Using PBE in GPAW 26.7.0, we look for the share of Te replaced by Se that brings the maximum zone-centre vibration frequency of Te (P3_121) to 143.0 cm⁻¹, within 5.0 cm⁻¹. Any answer must be taken from the settings that can actually be run, which are 0, 33.3, 66.7, 83.3 and 100 %.

The search begins with a run at 100 %, giving 234.0 cm⁻¹. The first run used the setting at one end of the range, and its value came out too high. That leaves only the settings on one side, so 66.7 % is tried next. It gives 196.0 cm⁻¹. Drawing a straight line through the last two results puts the target at roughly 20 %. We therefore run at 33.3 %, the closest setting available, and get 165.6 cm⁻¹. On a straight line through the two most recent points, the target would be met at about 8 %. The closest available setting, 0 %, gives 139.9 cm⁻¹. That is close enough to the target of 143.0 cm⁻¹, and the search stops after four runs.